# Finding the share of Sb replaced by As that gives AlGaInSb3 (Imm2) a target lattice parameter c

Goal: a lattice parameter c of 18.6586 Å for AlGaInSb3 (Imm2), within 0.0700 Å, by varying the share of Sb replaced by As. All runs use MACE-MPA-0 in MACE 0.3.16. Calculations can be run at 0, 33.3, 66.7, 83.3 and 100 % and at no other settings.

A first run at 66.7 % yields 18.1305 Å. The value is too low. With only one run the direction is unknown, so the next run probes 0 % and gives 19.0733 Å. From a straight line through the last two results, the target lies near 29 %. At 33.3 %, the closest available setting, the result is 18.6699 Å. This is within the tolerance, so the search ends.